# Finding the biaxial strain in the (001) plane that gives Ba2TaFeO6 (P4/mmm) the wanted maximum atomic spin moment

Which biaxial strain in the (001) plane gives Ba2TaFeO6 (P4/mmm) a maximum atomic spin moment of 3.91 μB, within 0.01 μB? Calculations with r2SCAN in VASP will tell us. Our options for the calculation are -1.6, -0.8, 0, +0.8 and +1.6 %. Any answer has to be one of these.

At +0.8 %, the first calculation comes out at 4.02 μB. Higher than we want. A single run can't show the direction, so we take -0.8 % next and get 3.96 μB. A straight line through the last two runs hits the target at about -2.13 %. The nearest available setting is -1.6 %, and there we get 3.92 μB. So we are within the tolerance of the target and can stop here.